Selecting one of the crystals of two elements by its density

This section describes how I searched 12 crystals of two elements for a density of 5.56 g/cm³ (within 0.40 g/cm³), computing the density for each candidate in turn with rMS-RPBEl in VASP 6.6.1.

I used the already known mean atomic masses of the candidates, collected in the following table.

| candidate | structure | mean atomic mass (u) |
|---|---|---|
| NbS | NiAs type | 62.5 |
| ZrO2 | P2_1/c | 41.1 |
| PtRu | WC type | 148.1 |
| TiSi2 | I4/mmm | 34.7 |
| IrMo3 | Pm-3n | 120.0 |
| Cu2Sn | cubic Laves | 81.9 |
| TiSi | CsCl type | 38.0 |
| PtSe2 | Pa-3 | 117.7 |
| InSn3 | I-42d | 117.7 |
| ZrO2 | P4_2/nmc | 41.1 |
| TaCo3 | Cu3Au type | 89.4 |
| AlN | wurtzite | 20.5 |

Among crystals of two elements, a higher mean atomic mass has mostly gone with a higher density in earlier results, and I chose candidates accordingly.

Starting with AlN, I obtain 3.20 g/cm³. Since the result falls short of the target, the next candidate has a higher mean atomic mass. I took ZrO2 (P2_1/c) (41.1 u) and obtained 5.66 g/cm³. With this result, the crystal meets the target value 5.56 g/cm³, and no further candidates were needed.